## The biaxial strain in the (111) plane at which SiO2 (Fd-3m) reaches a desired band gap

To find where the band gap of SiO2 (Fd-3m) comes to 6.389 eV, within 0.010 eV, we vary the biaxial strain in the (111) plane and calculate each setting with PBE+D3(BJ) in GPAW. All calculations start from crystal structures that PBEsol has already relaxed. Only the settings -1, -0.5, 0, +0.5 and +1 % are available for calculation.

At 0 %, the calculation returns 6.495 eV. That is too high, and one run does not show which way to go, so we try -0.5 %. It gives 6.546 eV.

A linear estimate places the target around +1.04 %. We take the nearest setting, +1 %, and obtain 6.270 eV. A linear estimate from the last two results points to about +0.35 %. We run the closest setting, +0.5 %, and get 6.391 eV. The value falls inside the tolerance around the target, which ends the search after four runs.